**Finding the share of In replaced by Al that gives SrIn2S4 (Cccm) its wanted density**

For SrIn2S4 (Cccm), we search for the share of In replaced by Al that brings the density to 3.873 g/cm³, within 0.070 g/cm³. Each run uses PET-OMat-S+D3(BJ) in UPET 0.3.1. The available runs use 0, 25, 50, 75 and 100 %, and nothing lies in between.

The search begins at 50 %, which gives 3.525 g/cm³. Too low, and with only one run we cannot yet choose a direction. At 75 %, the second run yields 3.166 g/cm³. The last two runs, joined by a straight line, point to about 26 %. At 25 %, the nearest available setting, we find 3.842 g/cm³. The result falls within the tolerance, which completes the search.